Finding the right biaxial strain in its plane for the band gap of ZrPI (single layer)

You wanted to know what biaxial strain in its plane brings the band gap of ZrPI (single layer) to 1.569 eV, give or take 0.020 eV. I ran LDA calculations in the unnamed code to find out. The calculations can only be run at 0, +1, +2 and +3 %.

The first run, at 0 %, gave 1.538 eV.
The first run used a setting at one end of the range, and its result was too low. That leaves only the settings on one side, so I tried +1 % next, which gave 1.621 eV.
So the search ends without a match. The target, 1.569 eV, falls between the results for the neighbouring settings 0 % and +1 %, and neither is within the tolerance. The closest result is 1.538 eV, for 0 %. On a straight line between the two, the target would be met at about +0.4 %.